The question here is at which share of Ge replaced by Si the volume per atom of Ge5SnN8 (Pm) reaches 11.96 Å³, within 0.09 Å³, and we answer it with r2SCAN calculations in VASP. Keep in mind, though, that runs are possible at 0, 40, 60, 80 and 100 % and nowhere in between.

Beginning at 40 %, the result is 12.34 Å³.
We're too high, and we need a second point to see the trend, so we run at 60 %. The result is 11.92 Å³.
So we have hit the target of 11.96 Å³ within the tolerance, and it took two runs in total.
Exactly 11.96 Å³ would come at about 58.1 %, interpolating between the runs.